What strain along [0001] under uniaxial stress brings the Drude plasma energy of La (P6_3/mmc) to 3.877 eV? We accept anything within 0.005 eV and find it with r2SCAN calculations in the unnamed code. Keep in mind that runs are possible only at 0, +1, +2 and +3 %, and at no other setting.

At 0 %, our first calculation comes out at 3.982 eV.
Since the first run sat at one end of the range and its value was already too high, there is only one direction left to go. So we move to +1 %, which gives 3.977 eV.
We moved in the right direction but fell short. The next run is further on, at +2 %, and gives 3.920 eV.
A straight line through the last two runs reaches the target at about +2.8 %. The nearest setting we can use is +3 %, and it gives 3.874 eV.
This result is close enough to the target of 3.877 eV, which ends the search.